We look for a crystal among 10 films that contain indium whose ionisation energy is 5.970 eV, to within 0.040 eV. Each candidate is calculated in turn, using HSE06+D3(BJ) in VASP 6.6.1. The atomic positions and cell shapes were taken from a prior PBE relaxation. The candidates and their band gaps, known from earlier calculations, are shown in the table below.

| candidate | crystal structure | film | band gap (eV) |
|---|---|---|---|
| GaIn2Sb2As(100) | Imm2 | 8.9 Å | 1.36 |
| Al2Ga2InAs5(11-20) | R3m | 8.2 Å | 1.77 |
| GaInSb2(11-20) | P3m1 | 4.5 Å | 1.95 |
| In2SbAs(11-20) | R3m | 9.1 Å | 1.21 |
| InAs(110) | zinc blende | 8.8 Å | 1.40 |
| GaInAs2(11-20) | P3m1 | 8.4 Å | 1.75 |
| GdInN2(11-20) | R-3m | 5.2 Å | 0.22 |
| GaIn2AsP2(010) | Imm2 | 8.3 Å | 1.67 |
| InSb(110) | zinc blende | 11.7 Å | 1.08 |
| AlInS3(11-20) | R3c | 12.7 Å | 2.45 |

Earlier results for films that contain indium show that those with a larger band gap mostly have a higher ionisation energy. This trend guides the choice of candidates.

We start with In2SbAs(11-20). The calculation gives 5.088 eV. The value is below the target. The next candidate needs a larger band gap. GaInSb2(11-20) has 1.95 eV and gives 5.470 eV. The target is higher than this result. A candidate with a larger band gap is therefore chosen. AlInS3(11-20), at 2.45 eV, gives 7.032 eV. The search ends here without a match. The results so far and the search rule place the wanted crystal at a band gap between 1.95 eV and 2.45 eV. None of the untried candidates has a band gap in that range. The closest result was that of GaInSb2(11-20), at 5.470 eV.